The search covers 10 point defects in crystals that contain sulfur. Target: a change in volume per atom of 0.90 %, within 0.10 %. Each run is one r2SCAN+D3(BJ)-ATM calculation in the unnamed plane-wave code for one candidate. We already know the distance to the site's neighbours of every candidate from earlier calculations. Here they are.

| candidate | crystal structure | defect | mean distance to neighbours (Å) |
|---|---|---|---|
| Mo4Se3S5 | P3m1 | Bi-doped, cell of 36 atoms | 2.88 |
| HgS | zinc blende | Si-doped, cell of 54 atoms | 2.17 |
| CdAg2SnSeS3 | Cm | Zn-doped, cell of 32 atoms | 2.38 |
| WMoS4 | Cm | Se-doped, cell of 36 atoms | 2.53 |
| ZnS | zinc blende | Mg-doped, cell of 32 atoms | 2.41 |
| MgCu2SiS4 | Pmn2_1 | In-doped, cell of 32 atoms | 2.44 |
| ZrMoS4 | P-6m2 | I-doped, −1.6% biaxial strain in the (0001) plane, cell of 24 atoms | 2.94 |
| PdSeS | Pca2_1 | As-doped, cell of 24 atoms | 2.42 |
| SnS2 | CdI2 type | Hf-doped, cell of 27 atoms | 2.57 |
| NbPS4 | I-4 | Mo-doped, cell of 48 atoms | 2.29 |

Earlier results for point defects in crystals that contain sulfur show that a larger distance to the site's neighbours mostly goes with a larger change in volume per atom. This guides the choice.

The first candidate is Si-doped HgS. Its change in volume per atom comes out at 0.09 %.

The result is below the target. Next: a crystal with a larger distance to the site's neighbours, namely Mo-doped NbPS4 (2.29 Å). Result: -0.45 %.

This is further from the target, not closer. So distance to the site's neighbours does not explain everything. The search continues after Mo-doped NbPS4. Since the result is too low, we choose a crystal with a larger distance to the site's neighbours. This is In-doped MgCu2SiS4, at 2.44 Å. Its result is 2.84 %.

A straight line through the last two results reaches the target at a distance to the site's neighbours near 2.35 Å. The closest candidate still left is Zn-doped CdAg2SnSeS3 (2.38 Å), which gives -0.43 %.

A straight line through the last two results puts the target at a distance to the site's neighbours of about 2.40 Å. Of the remaining candidates, Mg-doped ZnS comes nearest (2.41 Å). It gives 0.94 %.

So the search ends with this crystal, close enough to 0.90 %.